Calculations with r2SCAN in VASP are used, one candidate at a time, to find which of 11 crystals that contain ruthenium has a density of 8.47 g/cm³ to within 0.09 g/cm³.

Already known for all candidates, the mean atomic mass is collected in the table below.

\begin{tabular}{lr}
\hline
candidate & mean atomic mass (u) \\
\hline
Al2Ru (Fddd) & 51.7 \\
TiRuO4 (P2\_1/c) & 35.5 \\
TiAl3Ru4 (Im-3m) & 66.6 \\
CoRu3 (Pmm2) & 90.5 \\
V2IrRuO6 (R3) & 49.1 \\
Al3GaRu2 (C2) & 58.8 \\
ZrCoRuSi2 (I-4m2) & 61.5 \\
NbRuW2O8 (Cmmm) & 57.5 \\
ScRu2 (P6\_3/mmc) & 82.4 \\
Al3Cu3Ru4 (Cm) & 67.6 \\
AlIn2RuO6 (R-3) & 45.4 \\
\hline
\end{tabular}

The choice of the next candidate draws on earlier results for crystals that contain ruthenium: there, a higher mean atomic mass mostly accompanies a higher density.

1. With V2IrRuO6 as the first candidate, the result is 7.90 g/cm³.
2. To bring the value up, the next candidate is NbRuW2O8, whose mean atomic mass is higher at 57.5 u. The result is 8.52 g/cm³.

Since the result is close enough to the target of 8.47 g/cm³, this is the crystal sought, found after two runs.